The aim is to find the biaxial strain in the (0001) plane at which the volume per atom of Bi2Te2Se (R-3m) reaches 31.48 Å³, within 0.09 Å³. Calculations with PBE+D3(BJ) in VASP 6.6.1 are used to answer this. Because the runs were restricted to -4.5, -3, -1.5 and 0 %, intermediate settings are not considered here.

At -4.5 %, the initial calculation yields 30.37 Å³.

It is known that stretching a crystal usually gives it more volume. With the current value too low, the search therefore continues at -3 %, where the result is 30.85 Å³.

The last two runs, joined by a straight line, point to roughly -1.0 %. Since -1.5 % is the nearest setting available, it is calculated next and gives 31.29 Å³.

The last step moved in the right direction but not far enough. A run further on, at 0 %, gives 31.72 Å³.

The target 31.48 Å³ falls between the results for -1.5 % and 0 %, which are adjacent settings. Both miss the tolerance. Closest: -1.5 %, at 31.29 Å³. A straight line between the two results crosses the target near -0.8 %.